This section locates, by HSE06@PBE calculations in GPAW, the biaxial strain in the (0001) plane for which the band gap of ZnS (wurtzite) equals 3.468 eV within 0.007 eV. The crystal structures had been relaxed with PBEsol before these calculations. Calculations are available only at 0, +0.75, +1.5 and +2.25 %.

The first run, at +2.25 %, gives 3.315 eV.

Starting from an extreme setting, the first run fell short of the target. With one side of the range excluded, +0.75 % was chosen next and gave 3.471 eV. The target of 3.468 eV is thus met within the tolerance, and the search stops here.